This page tracks a search for the biaxial strain in the (100) plane that brings the density of Sc3AlGa2N6 (Cm) to 4.10 g/cm³ within 0.01 g/cm³, with each run done in the unnamed code at the PBE level. The settings open to us are -0.8, 0, +0.8 and +1.6 %, and no runs are possible in between.

At 0 %, the first calculation yields 4.18 g/cm³.

Our current value is too high. Physics points the way here: stretching a crystal usually lowers its density. Following that, we moved to +1.6 % and obtained 4.10 g/cm³.

This meets the tolerance, and the search is finished.